### Lattice parameter a of In4AsN3 (Pmm2) as a function of pressure

At which pressure does the lattice parameter a of In4AsN3 (Pmm2) equal 3.50 Å, within 0.01 Å? LDA calculations in SIESTA are used to answer this. Runs are available at 0, 5, 10 and 20 GPa and at no intermediate or further settings.

The first run, at 0 GPa, gives 3.65 Å.

So far the result is too high. From physics, pressure usually shortens the lattice parameters. Accordingly, 5 GPa was run next, and it gave 3.60 Å.

The direction was right, but a larger step is needed. At 10 GPa, the result is 3.56 Å.

A straight line through the last two runs reaches the target at about 17.5 GPa. The nearest available setting is 20 GPa, which gives 3.50 Å.

This is sufficiently close to the target of 3.50 Å, so the search ends after four runs.